The goal is a mean nearest-neighbour distance of 2.061 Å, within 0.004 Å, for ZnCdF4 (Cmmm). The setting to adjust is the pressure, and each run uses PBEsol in Quantum ESPRESSO. For this exercise, the available settings are limited to 0, 3, 6, 9 and 12 GPa.

At 6 GPa, the first run gives 2.022 Å. So far the result is too low, and it is known that pressure usually brings the atoms closer together. The search therefore continues with 0 GPa and obtains 2.062 Å. With this, the result is within the tolerance and we stop after two runs.